**Finding the biaxial strain in the (11-20) plane that sets the density of SiC (P6_3mc)**

This search looks for the biaxial strain in the (11-20) plane at which the density of SiC (P6_3mc) comes to 3.28 g/cm³, within 0.01 g/cm³. Each run uses EDIP in LAMMPS. Only the values -1.6, -0.8, 0, +0.8 and +1.6 % can be sampled in the calculations.

The first run, at +0.8 %, gives 3.17 g/cm³. The last value was too low. It is known that stretching a crystal usually lowers its density. This points to -0.8 % as the next setting. The run gave 3.25 g/cm³. From a straight line through the last two points, the target lies at about -1.40 %. The run at -1.6 % gives 3.28 g/cm³. With 3.28 g/cm³ at -1.6 %, the target of 3.28 g/cm³ is met. In total, three runs were made.